**On the biaxial strain in the (010) plane required for a prescribed maximum zone-centre phonon frequency without LO shift of Ba2ScTaO6 (Pmm2)**

At which biaxial strain in the (010) plane does the maximum zone-centre phonon frequency without LO shift of Ba2ScTaO6 (Pmm2) attain 738.3 cm⁻¹, within a tolerance of 2.0 cm⁻¹? This question is addressed by PBEsol calculations in VASP 6.6.1. Calculations could be carried out only at -3, -2, -1 and 0 %.

The first run, at 0 %, gives 750.6 cm⁻¹. A result that is too high at the outermost setting leaves only one direction open. The subsequent run therefore used -2 %, for which the value was 723.5 cm⁻¹. From a linear estimate through the last two points, the target is expected near -0.9 %. We therefore run at -1 %, the closest available setting, and obtain 737.3 cm⁻¹. This falls within the tolerance, and the search is accordingly concluded.